## Crystals that contain platinum screened by elastic constant C11

We seek, among 11 crystals that contain platinum, one whose elastic constant C11 is 130.30 GPa within 8.00 GPa, calculating the elastic constant C11 of one candidate at a time with MACE-MPA-0 in MACE. The volume per atom of each candidate is known from earlier calculations:

```
candidate   structure  volume per atom (Å³)
Fe2Pd3Pt2      I4/mmm                  14.6
CaPt6PbO8        Pm-3                  12.7
Co3Pd3PtW       P-4m2                  13.7
BaCdPt          P-6m2                  29.5
Fe4Ni7Pt5       P-4m2                  12.9
Co7Pd6Pt       P4/mmm                  13.4
CdAu2Pt2Ge      P-6m2                  17.6
ScInPdPt        F-43m                  17.9
AlPtMo6          Pm-3                  15.7
Fe3CoPt          P4mm                  12.7
PtSi        CsCl type                  14.5
```

Among crystals that contain platinum, a larger volume per atom has mostly gone with a lower elastic constant C11 in earlier results. The choice of candidate follows this trend.

First candidate: Co7Pd6Pt, with an elastic constant C11 of 325.75 GPa. Above the target, so the choice moves to a larger volume per atom. ScInPdPt (17.9 Å³) gives 126.34 GPa. This meets the target of 130.30 GPa, so the search ends with this crystal.